Which of 11 crystals of space group P4/mmm that contain oxygen has a maximum zone-centre phonon frequency without LO shift of 720.7 cm⁻¹, within 10.0 cm⁻¹? The maximum zone-centre phonon frequency without LO shift is calculated for one candidate at a time, with MACE-MPA-0 in MACE.

Each candidate has a known bulk modulus. These values come from earlier calculations and are listed below.

| candidate | bulk modulus (GPa) |
|---|---|
| Sr2HfTaO6 | 163.65 |
| LiLaSn2O6 | 151.11 |
| CeTiSO2 | 155.03 |
| CaCuO2 | 126.11 |
| LiTi2BiO6 | 168.63 |
| Ba2FeSnO6 | 119.20 |
| ScRuBi2O6 | 160.49 |
| Ti2GePbO6 | 166.11 |
| SrHfAl2O6 | 183.97 |
| Re2MoO9 | 207.09 |
| BaPbSO2 | 48.71 |

Among crystals of space group P4/mmm that contain oxygen, a higher bulk modulus mostly goes with a higher maximum zone-centre phonon frequency without LO shift. Earlier results show this. We use it to pick the next candidate. For CeTiSO2, the first candidate, the calculation gives 412.5 cm⁻¹. Too low. We move to a higher bulk modulus and pick Re2MoO9 (207.09 GPa). The result is 716.0 cm⁻¹. The result matches 720.7 cm⁻¹ within the tolerance. The search among the crystals stops here.